At which biaxial strain in the (010) plane does the volume per atom of Zr3TiTe2O6 (Pm) reach 17.512 Å³, within 0.030 Å³? I answer this with PBE calculations in VASP. I can run calculations only at the following settings: -0.8, 0, +0.8 and +1.6 %.

The first run, at 0 %, gives 17.273 Å³.

My current result is too low, and stretching a crystal usually gives it more volume. I therefore chose +1.6 % and obtained 17.705 Å³.

Drawing a straight line through the last two results puts the target near +0.89 %. At +0.8 %, the nearest setting, I obtain 17.492 Å³.

It matches the target of 17.512 Å³ within the tolerance. Search complete.